Calculations with r2SCAN in the unnamed code were used to determine the biaxial strain in the (001) plane at which the mean nearest-neighbour distance of AlFeCo2 (Heusler) reaches 2.443 Å, within 0.001 Å. No settings other than -3, -2, -1 and 0 % were considered in the calculations.

At 0 %, the first run yields 2.450 Å. The next run used -1 %, which gave 2.443 Å. This setting was chosen on the side indicated by physics, since stretching a crystal usually moves its atoms apart and the preceding value was too high. This value lies within the tolerance, so the search was concluded after two runs.